For ZnS (zinc blende), which thickness of a film with (110) faces gives a minimum direct gap of 2.380 eV? A result within 0.020 eV counts. We find out with PBE in PySCF. The geometry of each crystal was relaxed earlier, using PBEsol. Keep the available settings in mind. They are 3.8, 7.6, 11.4 and 15.2 Å, and nothing in between.

The first run, at 3.8 Å, gives 2.897 eV. The first run sat at one end of the settings, and the value was too high. There is nowhere to go but the other way. So the next run uses 7.6 Å, which gives 2.541 eV. That step went the right way, but not far enough. The next run is at 11.4 Å, further on. It gives 2.430 eV. Good direction, but we need more. At 15.2 Å the result is 2.370 eV. That is within the tolerance, so the search stops here.

For reference, the table collects every run described so far. They appear in the order they were made.

```
thickness (Å),minimum direct gap (eV)
3.8,2.897
7.6,2.541
11.4,2.430
15.2,2.370
```